**Which of the crystals that contain gallium has the wanted shear modulus**

Which of 10 crystals that contain gallium comes to a shear modulus of 26.9 GPa, give or take 2.0 GPa? To find out, PET-OMAD-S calculations in UPET are run for one candidate at a time. Earlier calculations give the formation energy of each candidate, as listed in the table below.

```json
[
  {"candidate": "GaIn4As4N", "structure": "I-4m2", "formation energy (eV/atom)": -0.08},
  {"candidate": "AlGaCu2Te4", "structure": "I-4", "formation energy (eV/atom)": -0.25},
  {"candidate": "Zr2Al3Ga3", "structure": "P-4m2", "formation energy (eV/atom)": -0.50},
  {"candidate": "Ga3As2P", "structure": "Imm2", "formation energy (eV/atom)": -0.34},
  {"candidate": "AlGa2BAs4", "structure": "P3m1", "formation energy (eV/atom)": -0.11},
  {"candidate": "GaIn4Sb5", "structure": "Imm2", "formation energy (eV/atom)": -0.08},
  {"candidate": "Al2GaSbAs2", "structure": "P3m1", "formation energy (eV/atom)": -0.26},
  {"candidate": "YSc2Ga3N6", "structure": "C2/m", "formation energy (eV/atom)": -0.95},
  {"candidate": "SrGa2Ag3", "structure": "P6/mmm", "formation energy (eV/atom)": -0.27},
  {"candidate": "Sc2AlGaIn2N6", "structure": "Cm", "formation energy (eV/atom)": -0.92}
]
```

For crystals that contain gallium, earlier calculations indicate that where the formation energy is higher, the shear modulus is mostly lower. This trend steers the search.

Starting with Zr2Al3Ga3, the calculation gives 51.6 GPa.

Since the result lies above the target, the next candidate should have a higher formation energy. The crystal AlGaCu2Te4, with -0.25 eV/atom, gives 21.9 GPa.

The last two results, taken on a straight line, point to a formation energy of about -0.29 eV/atom, so SrGa2Ag3 is chosen, whose formation energy of -0.27 eV/atom is closest among those left. It gives 27.1 GPa.

This result lies within the tolerance, and the crystal is the one sought.